## Setting the density of ZnHgTeS (P3m1) by means of biaxial strain in the (0001) plane

The density of ZnHgTeS (P3m1) depends on the biaxial strain in the (0001) plane. The aim is a value of 6.57 g/cm³, within 0.01 g/cm³. The runs use PBEsol in Quantum ESPRESSO. Calculations are available only at -0.75, 0, +0.75 and +1.5 %.

A first calculation at 0 % yields 6.63 g/cm³.

A result that is too high calls for a change of setting. The change is chosen because stretching a crystal usually lowers its density. +0.75 % is taken next. It yields 6.57 g/cm³.

The tolerance is met. The search took two runs in total.